### Mean nearest-neighbour distance of KLiTe2 (P6_3/mmc) as a function of pressure

For KLiTe2 (P6_3/mmc), the pressure is sought at which the mean nearest-neighbour distance equals 2.87 Å, within 0.01 Å. Calculations with PBEsol, carried out in VASP, provide the answer. Calculations can be performed only at the following settings: 0, 1.5, 3 and 6 GPa.

A first calculation at 0 GPa yields 3.02 Å. The value obtained so far is too high. Since pressure usually brings the atoms closer together, the next run is made at 1.5 GPa, which gives 2.97 Å. The previous step was in the correct direction but insufficient. Continuing to 6 GPa gives 2.87 Å. The deviation from the target is within the tolerance, and the search ends here.